Search among crystals that contain gallium for a target Young's modulus

Target: Young's modulus of 150.9 GPa, tolerance 6.0 GPa. Candidates: 10 crystals that contain gallium. Method: PET-OMat-S. Program: UPET. Calculations are made one candidate at a time.

Table: volume per atom of each candidate, taken from earlier calculations.

| candidate | structure | volume per atom (Å³) |
|---|---|---|
| Ga4InSb4As | R3m | 30.09 |
| Ga4SbAs2P | Cm | 24.53 |
| GaIn4As3P2 | R3m | 27.23 |
| Ga5C3N | P6_3mc | 12.54 |
| GaIn2N3 | P3m1 | 14.65 |
| Ga4In2AsN5 | Cm | 14.84 |
| Sc3GaN4 | Cmmm | 11.17 |
| AlGaIn2Se4S2 | P1 | 22.93 |
| Sr2Al2GaGe | Pmm2 | 26.47 |
| Ga2Fe9Si | I4/mmm | 11.51 |

Among crystals that contain gallium, a larger volume per atom has mostly gone with a lower Young's modulus in earlier results. The next candidate is chosen on this basis. The search begins with GaIn2N3, which gives 163.6 GPa. To lower the result, AlGaIn2Se4S2 is chosen, whose volume per atom is larger (22.93 Å³). Its value is 50.8 GPa. From a linear estimate, the target corresponds to a volume per atom near 15.58 Å³. Ga4In2AsN5, with 14.84 Å³, is the nearest remaining choice and gives 154.0 GPa. This is the crystal that was looked for. No further candidates are examined.